We seek the biaxial strain in the (0001) plane at which MoSe2 (P6_3/mmc) attains a minimum direct gap of 1.33 eV, within 0.02 eV, using PBE+D3(BJ) calculations in GPAW. Calculations are, however, available only at 0, +1.2, +2.4 and +3.6 %, so the answer must be drawn from these settings alone.

The calculation at +2.4 % returns 1.23 eV. As the value is below the target and the direction is not yet known, a second point is taken at +3.6 %, giving 1.14 eV. Drawing a straight line through the two most recent results, one expects the target at roughly +1.1 %. At +1.2 %, the nearest available setting, the value is 1.33 eV. The target of 1.33 eV is thereby met to within the tolerance, and the search stops here.